# Finding the strain along [1-100] under uniaxial stress at which ZnAlSbTe (R3m) has the desired density

For ZnAlSbTe (R3m), the strain along [1-100] under uniaxial stress is sought at which the density equals 4.86 g/cm³ to within 0.01 g/cm³. The calculations use r2SCAN in the unnamed code. Runs may be made at -2, -1, 0, +1 and +2 %. No other settings are possible.

The search begins at 0 %, with a result of 4.89 g/cm³. As stretching a crystal usually lowers its density, and the present result is too high, the setting +2 % lies on the appropriate side. Its run gives 4.84 g/cm³. By a linear estimate from the last two runs, the target lies near +1.2 %. The closest available setting, +1 %, gives 4.86 g/cm³. Since this is within the tolerance, the search is closed, having taken three runs in total.